Using UPET 0.3.1 at the PET-OMAD-S level, I search for the biaxial strain in the (0001) plane that brings the mean nearest-neighbour distance of LuAuGe (P6_3mc) to 2.7479 Å, with a tolerance of 0.0050 Å. Only the settings 0, +1.5, +3 and +4.5 % could be computed, so the answer has to be chosen from among them.

The initial run at 0 % gives a value of 2.7136 Å. At this point my result was too low. It is known that stretching a crystal usually moves its atoms apart, so the next setting I chose was +1.5 %, and it yielded 2.7447 Å. The result agrees with 2.7479 Å within the tolerance, which concluded the search. In total I made two runs.